# A chosen lattice parameter a for VCl3 (R-3), reached by varying the pressure

The question is at what pressure the lattice parameter a of VCl3 (R-3) equals 5.8220 Å, give or take 0.0100 Å. Each run is a PBE+D3(BJ) calculation in GPAW. Only a fixed set of settings can be run here: 0, 2, 4 and 6 GPa.

Run one is at 0 GPa and yields 5.9322 Å.

The value so far is too high. Since pressure usually shortens the lattice parameters, the next setting to try is 2 GPa. It gives 5.8229 Å.

That matches 5.8220 Å within the tolerance, so no more runs are needed.